Sought is the one among 9 point defects in crystals that contain gallium whose substitution energy equals 7.3 eV within 0.2 eV. Each candidate is calculated in turn with SevenNet-l3i5+D3(BJ) using SevenNet 0.13.0.

From earlier calculations, the change in volume per atom of every candidate is already known, as listed below.

```
candidate      crystal structure                                                                 defect  change in volume (%)
MgScGaSnN4                    Pm                                             Si-doped, cell of 32 atoms                   3.9
GaCuSe2                    I-42d                                             Mo-doped, cell of 32 atoms                  −0.1
Al2GaF9                     Cmmm                                              S-doped, cell of 24 atoms                   4.6
Ga2TeS2                   I4_1md                                             Sn-doped, cell of 30 atoms                   1.3
Ga2CuAgTe2Se2                 C2                                              I-doped, cell of 40 atoms                   0.5
Ga3InAs4                     R3m                                             Si-doped, cell of 48 atoms                   0.0
Ga3InTeSe3                  P3m1  Br-doped, −0.75% biaxial strain in the (0001) plane, cell of 32 atoms                  −0.2
GaAgTe2                    I-42d                                             Li-doped, cell of 32 atoms                  −0.5
AlGa2SbP2                   Imm2   Pb-doped, −2.25% biaxial strain in the (001) plane, cell of 30 atoms                   1.8
```

For point defects in crystals that contain gallium, earlier results point to a trend: a larger change in volume per atom mostly comes with a higher substitution energy. The choice of candidates follows it.

A first calculation, for Pb-doped AlGa2SbP2, yields a substitution energy of 1.3 eV. With the value below the target, S-doped Al2GaF9 is tried next for its larger change in volume per atom of 4.6 %. The result is 7.3 eV. The target of 7.3 eV is met within the tolerance by this crystal, and no further candidates are needed.